The task is to find, among 9 films with (10-10) faces, one with a surface energy of 1.71 J/m² within 0.10 J/m². Each candidate is calculated in turn with PBEsol in Quantum ESPRESSO.

From earlier calculations, the candidates have the mean nearest-neighbour distances shown in the table.

| candidate | crystal structure | film | mean nearest-neighbour distance (Å) |
|---|---|---|---|
| NbMoAs2(10-10) | P-3m1 | 14.4 Å | 2.5159 |
| ZnSe(10-10) | wurtzite | 13.8 Å | 2.4015 |
| Al5GaN6(10-10) | P31m | 14.1 Å | 1.8656 |
| BaMoS3(10-10) | P6_3/mmc | 11.5 Å | 2.5697 |
| Cd3TeSe2(10-10) | P6_3mc | 11.4 Å | 2.6358 |
| CdPbS2(10-10) | R-3m | 4.6 Å | 2.5867 |
| Zn2SeS(10-10) | P6_3mc | 10.1 Å | 2.2994 |
| Zr2CN(10-10) | R-3m | 4.7 Å | 2.1108 |
| Zr2HfCN2(10-10) | P-3m1 | 8.4 Å | 2.1374 |

Among films with (10-10) faces, a larger mean nearest-neighbour distance has mostly gone with a lower surface energy in earlier results, so the search uses this as a guide.

The search begins with Cd3TeSe2(10-10), which gives 0.25 J/m². Since the value is too low, the search moves to a smaller mean nearest-neighbour distance. The choice is Zn2SeS(10-10) (2.2994 Å), which gives 0.51 J/m². To bring the value up, Zr2CN(10-10) is taken next, since its mean nearest-neighbour distance is smaller (2.1108 Å). The result is 3.44 J/m². By a linear estimate from the last two results, the target lies at a mean nearest-neighbour distance near 2.2222 Å. Closest among the rest is Zr2HfCN2(10-10), at 2.1374 Å, which gives 2.96 J/m². Final answer: not found. The search aimed at 1.71 J/m² and was guided by a rule which, with the results in hand, puts the required mean nearest-neighbour distance between 2.1374 Å and 2.2994 Å. Every untried candidate lies outside this range. Over the four runs, the closest result was 0.51 J/m², for Zn2SeS(10-10).